At which biaxial strain in the (0001) plane does the density of LiAlO2 (R-3m) reach 3.323 g/cm³, within 0.010 g/cm³? Calculations with PBEsol in Quantum ESPRESSO answer this. Each candidate setting must come from this list: -2.4, -1.2, 0, +1.2 and +2.4 %.

At −1.2 %, the calculation returns 3.466 g/cm³.

So far the result is too high, and physics points the way: stretching a crystal usually lowers its density. The search therefore tries 0 % and obtains 3.393 g/cm³.

A linear estimate from the last two results points to about +1.2 %. We run the closest setting, +1.2 %, and get 3.323 g/cm³.

That is within the tolerance, so the search stops here.